Here we're looking for the biaxial strain in the (10-10) plane that gives AlB4N5 (R3m) an in-plane stress of 15.209 GPa, within 2.000 GPa. The calculations are done with PBEsol in VASP. We can only run it at -2, -1, +1 and +2 %, so those are the settings to pick from.

Our first run is at −1 %, and it comes out at −8.595 GPa.

We know that more stretching needs more tensile stress. With the current value too low, the sensible next step is +1 %, and that gives 7.926 GPa.

If you draw a straight line through the last two points, it reaches the target near +1.9 %. So we go to +2 %, the closest available, and get 15.239 GPa.

That lands inside the tolerance around the target of 15.209 GPa, so we stop.